Aim of this series: pick out, from 13 crystals of space group Fm-3m, a crystal with a band gap of 10.31 eV within 0.30 eV, calculating one candidate at a time with GLLB-SC in GPAW. The calculations started from structures already relaxed with r2SCAN. Candidates, with their mean atomic mass already known:

| candidate | mean atomic mass (u) |
|---|---|
| Rb2SnCl6 | 56 |
| Li3InF6 | 25 |
| CsTlCl3 | 89 |
| Ba2BiSbO6 | 70 |
| Cs2PtCl6 | 75 |
| Cs2PbCl6 | 76 |
| K3Sb | 60 |
| Cs2SnCl6 | 66 |
| Li3Bi | 57 |
| Ba2HfTiO6 | 60 |
| CaSnF6 | 34 |
| Rb2PtCl6 | 64 |
| K2SnCl6 | 46 |

For crystals of space group Fm-3m, earlier results showed mean atomic mass and band gap moving in opposite directions: where the mean atomic mass was higher, the band gap was mostly smaller. The candidates were chosen accordingly.

The search began with Cs2PbCl6. Result: 3.08 eV.

Below target, so the search went to CaSnF6, whose mean atomic mass of 34 u is lower. Result: 10.39 eV.

The value fell within the tolerance, so the search ended with this crystal.